Our question concerns Hf3TiN4 (C2/m): what biaxial strain in the (010) plane brings its mean nearest-neighbour distance to 2.232 Å, give or take 0.002 Å? To find out, we run PBE calculations in the unnamed plane-wave code. For this task, the runs have been set up at -1.5, -0.75, 0, +0.75 and +1.5 % and at no other settings.

A first run at 0 % gives a value of 2.223 Å.

Our current result is too low, and we know that stretching a crystal usually moves its atoms apart. This tells us which side of the range to search, and the next run, with +0.75 %, gives 2.231 Å. That is close enough to the target of 2.232 Å, and the search stops after two runs.